Looking through crystals of space group Cm for a target band gap

You wanted to know which of the 12 crystals of space group Cm has a band gap of 4.31 eV, within 0.20 eV. Since the band gap has to be calculated for one candidate at a time, I ran them one after another with mBJ in VASP. I should add that the structures used here had already been relaxed with PBE.

Below is a table of the candidates with their mean atomic mass, known in advance.

```
candidate     mean atomic mass (u)
In4SbAsP2                     89.7
TaNb3As2P2                    83.9
AlGaIn3As2P3                  68.4
Ga6PN5                        43.3
ZnSn2PbO6                     60.6
Ga2Cd3GeO8                    48.4
Y2SiGeO7                      35.5
MgGeO3                        29.0
ZrSiN2O                       32.7
AlGaInN3                      42.3
AlGaIn6N8                     56.1
ZnBeO2                        26.6
```

Among crystals of space group Cm, a higher mean atomic mass has mostly gone with a smaller band gap in earlier results, which helped decide which candidate to try.

I started with Ga2Cd3GeO8, whose band gap came out at 2.11 eV. Being too low, the result pointed to a crystal with a lower mean atomic mass. That was ZnBeO2, at 26.6 u, with a result of 4.39 eV. That matches 4.31 eV, so this crystal is the one the search was after.